The question is which of 12 crystals of space group I4/mmm reaches a maximum zone-centre phonon frequency without LO shift of 581.18 cm⁻¹, with a tolerance of 20.00 cm⁻¹. MACE-MPA-0 calculations in MACE test one candidate at a time. The known mean atomic masses of the candidates are listed below.

| candidate | mean atomic mass (u) |
|---|---|
| Nb2MoCN2 | 53.6 |
| Hf4TaC5 | 95.5 |
| Ge4SnS5 | 57.0 |
| SrFeSnBi | 117.8 |
| Sc2SO2 | 30.8 |
| NiCuIr2 | 126.7 |
| Sc2GaInN4 | 41.3 |
| LaC2 | 54.3 |
| BaBe2P2 | 43.5 |
| Co4Pd | 68.4 |
| MgReBiSb | 135.3 |
| Ba3Zr2Te7 | 124.0 |

For crystals of space group I4/mmm, earlier results show that the maximum zone-centre phonon frequency without LO shift is mostly lower when the mean atomic mass is higher, so the next candidate is chosen with that in mind. Sc2GaInN4 comes first. Its maximum zone-centre phonon frequency without LO shift is 486.19 cm⁻¹. That is too low, so a crystal with a lower mean atomic mass comes next: Sc2SO2, with 30.8 u. It gives 578.08 cm⁻¹. This crystal meets the target within the tolerance, which ends the search.